## Setting the number of layers to get the target band gap for B4PN3 (R-3m)

My goal was a band gap of 3.0 eV for B4PN3 (R-3m), within 0.1 eV, by adjusting the number of layers. I did the calculations in Quantum ESPRESSO at the LDA level. The structures themselves come from an earlier relaxation with r2SCAN+D3(BJ). Runs are possible only at 1, 2, 3 and 5 layers.

I started at 5 layers and got 2.4 eV. The value from my first run was too low, and that run had used the last setting available in that direction. That left one side only, so I tried 3 layers and got 2.5 eV. I was heading the right way but hadn't reached the target, so I tried 2 layers next. The result was 2.7 eV. The last step went the right way but not far enough, so I went on to 1 layer. It gave 3.0 eV. Close enough to the target, so I stopped here.

Below are all the runs I just described, in the order I made them.

```
layers  band gap (eV)
5                 2.4
3                 2.5
2                 2.7
1                 3.0
```